This example shows how to search 13 crystals that contain germanium for a maximum zone-centre phonon frequency without LO shift of 643.23 cm⁻¹, to within 20.00 cm⁻¹, by calculating the maximum zone-centre phonon frequency without LO shift of one candidate at a time with PET-OMat-S in UPET.

Before we begin, it helps to look at the mean nearest-neighbour distance of each candidate, known from earlier calculations.

```
candidate   structure  mean nearest-neighbour distance (Å)
In2GeTe2S2       Imm2                                2.600
TiTaSiGe           Pm                                2.548
Ru3WGe4            R3                                2.457
Si3GeSn            Cm                                2.437
Ge2Pb3S5         R-3m                                2.852
Ge3Sn3N8           R3                                1.907
Pt2SiGe          P4mm                                2.487
Gd2AgGe2       P4/mbm                                2.779
ZnGeN2            R3m                                1.892
FeCuGe2O6          R3                                1.927
SiGe         P6_3/mmc                                2.392
PdRuGe         P4/nmm                                2.467
Zn2GeAsP         P4mm                                2.537
```

Earlier results for crystals that contain germanium show that those with a larger mean nearest-neighbour distance mostly have a lower maximum zone-centre phonon frequency without LO shift. We use this to guide our choice. The first candidate is ZnGeN2. Its maximum zone-centre phonon frequency without LO shift comes out as 732.37 cm⁻¹. Since the value is too high, we look for a larger mean nearest-neighbour distance. Ge3Sn3N8 has 1.907 Å, and its result is 779.95 cm⁻¹. For Ge3Sn3N8, the result moved away from the target, not towards it. The mean nearest-neighbour distance clearly does not tell the whole story, so the search goes on. Since the value is too high, we look for a larger mean nearest-neighbour distance. SiGe has 2.392 Å, and its result is 459.19 cm⁻¹. Since the value is too low, we look for a smaller mean nearest-neighbour distance. FeCuGe2O6 has 1.927 Å, and its result is 638.07 cm⁻¹. This lies within the tolerance, so we have found our crystal after four runs.